The question addressed is at which biaxial strain in the (0001) plane the volume per atom of LuYO3 (P3m1) comes to 13.06 Å³, within 0.02 Å³. It is answered with PBEsol calculations in ABINIT 10.8.3. Calculations can be carried out at -1, 0, +1 and +2 % and at no other settings.

The initial calculation is performed at 0 % and yields 12.85 Å³. The value obtained so far is too low. Since stretching a crystal usually gives it more volume, +1 % was run next, and 12.96 Å³ was obtained. A straight line through the last two runs reaches the target at about +1.9 %. The nearest available setting, +2 %, gives 13.07 Å³. With this, 13.06 Å³ is reached within the tolerance, and no further setting is tried.